We look among 9 films with (100) faces for one with an ionisation energy of 5.1 eV, within 0.1 eV. The ionisation energy is calculated for one candidate at a time, with PBE in PySCF. Earlier calculations provide the following values of band gap.

```
candidate        crystal structure   film  band gap (eV)
SnPb4Se5(100)               I4/mmm  8.8 Å            0.9
AlIn2As3(100)                I-4m2  6.4 Å            0.4
ZnCd2S3(100)                 I-4m2  6.1 Å            1.9
La2SnS5(100)                  Pbam  7.9 Å            0.9
Tl2CdSnTe4(100)              I-42m  8.7 Å            1.1
In3AsP2(100)                 I-4m2  8.5 Å            1.0
Pb5SeS4(100)                  C2/m  6.2 Å            0.7
Li2CN2(100)                 I4/mmm  3.7 Å            3.7
RbCuTe(100)                 P4/nmm  9.4 Å            0.6
```

The choice follows a trend from earlier results for films with (100) faces: where the band gap is larger, the ionisation energy is mostly higher.

The first candidate is RbCuTe(100). Its ionisation energy comes out at 2.8 eV.

Since the value is too low, we try Li2CN2(100). Its band gap of 3.7 eV is larger. The result is 5.1 eV.

The result is close enough to 5.1 eV, so this is the crystal looked for.